Screening crystals of four elements for a set value of effective electron mass

Among 11 crystals of four elements, one is sought whose effective electron mass equals 1.0 mₑ to within 0.2 mₑ. Candidates are calculated one by one with mBJ in VASP 6.6.1. Relaxation of the structures was done separately, with PBEsol, before the present calculations.

Values of the band gap from earlier calculations are given below for all candidates.

| candidate | band gap (eV) |
|---|---|
| LaScNb2O8 (I-4) | 4.23 |
| Ba2ScNbO6 (Amm2) | 2.11 |
| YAlInN3 (P3m1) | 2.51 |
| Al4Ga2Sb3As3 (Cm) | 1.06 |
| Al2GaBAs4 (P-42m) | 1.12 |
| Mg2ZnCdO4 (R-3m) | 3.42 |
| NaLiBi2O6 (R3) | 1.27 |
| Mg3ZnS3O (Amm2) | 3.74 |
| TiSi2SnO8 (I-4m2) | 3.74 |
| HfSn2Pb3O9 (P4/mmm) | 3.55 |
| InAgSeS (Cc) | 1.18 |

For crystals of four elements, earlier results indicate that the effective electron mass is mostly larger where the band gap is larger. This serves as a guide. For the first candidate, TiSi2SnO8, the calculated effective electron mass is 5.7 mₑ. The value lies above the target. Next comes Al4Ga2Sb3As3, which has a smaller band gap, namely 1.06 eV, and gives 0.2 mₑ. A straight line through the two most recent points reaches the target at a band gap of roughly 1.45 eV. The nearest candidate left is NaLiBi2O6, at 1.27 eV, and its result is 0.7 mₑ. The result falls short of the target. The next candidate should have a larger band gap, and Ba2ScNbO6, at 2.11 eV, is chosen. It yields 1.4 mₑ. The search yields no result. By the rule of the search and the values obtained so far, the required band gap is between 1.27 eV and 2.11 eV. The candidates not yet tried all fall outside this range. The closest value, 0.7 mₑ, belongs to NaLiBi2O6.